**A search of crystals that contain rhodium for a given mean nearest-neighbour distance**

The target is a mean nearest-neighbour distance of 2.28 Å, within 0.03 Å. The candidates are 15 crystals that contain rhodium. They are calculated one after the other with CHGNet 0.3.0 in the chgnet package. The table lists the mean atomic mass of each candidate, which is already known:

| candidate | structure | mean atomic mass (u) |
|---|---|---|
| Hf2VRh | P4/mmm | 128 |
| MgRh2O4 | spinel | 42 |
| CuRh2Se4 | spinel | 84 |
| NbRh3 | Cu3Au type | 100 |
| CuRh2O4 | spinel | 48 |
| Rh3Te4 | C2/m | 117 |
| K2NaRhF6 | Fm-3m | 32 |
| TiRh2W | P4/mmm | 109 |
| HfRh3B | Pm-3m | 100 |
| RhGe | Pnma | 88 |
| Co2NiRhP2 | P-62m | 57 |
| NdRh2Si2 | I4/mmm | 81 |
| LiRh | WC type | 55 |
| RhBi | NiAs type | 156 |
| LiIn2Rh | Heusler | 85 |

We rely on a trend seen in crystals that contain rhodium. There, the mean nearest-neighbour distance is mostly larger when the mean atomic mass is higher. The trend applies only to crystals that contain rhodium.

CuRh2O4 is calculated first and gives 2.04 Å. The result is below the target, so we pick a crystal with a higher mean atomic mass. This is NdRh2Si2, with 81 u. It yields 2.58 Å. Drawing a straight line through the last two points gives a mean atomic mass near 63 u. Co2NiRhP2, at 57 u, is the nearest remaining choice. It yields 2.28 Å. After three runs, Co2NiRhP2 reaches 2.28 Å, which meets the target of 2.28 Å.